MgO (rock salt): finding the share of Mg replaced by Cd that gives the wanted lattice parameter a

For MgO (rock salt), at which share of Mg replaced by Cd does the lattice parameter a come to 4.63 Å within 0.03 Å? This is settled by PBEsol calculations in VASP 6.6.1. For reference, the available settings are 0, 25, 50, 75 and 100 %, and no others.

The first run, at 50 %, gives 4.53 Å.

As the value is too low and a single run gives no direction, the next run is at 100 %. It comes out at 4.71 Å.

A straight line through the last two runs reaches the target at about 78 %. The nearest setting available is 75 %, which gives 4.63 Å.

That is within the tolerance of the target, so the search stops here after three runs.